Calculations with PET-OMAD-S in UPET determine at which biaxial strain in the (001) plane the density of WMoO6 (Fm-3m) reaches 5.550 g/cm³ within 0.030 g/cm³. Runs exist for -2.4, -1.2, 0, +1.2 and +2.4 % and for no other setting.

The first run, at 0 %, gives 5.689 g/cm³.

The current value is too high, and stretching a crystal usually lowers its density. Accordingly, +1.2 % is tried next and yields 5.565 g/cm³.

This meets the target within tolerance, which ends the search.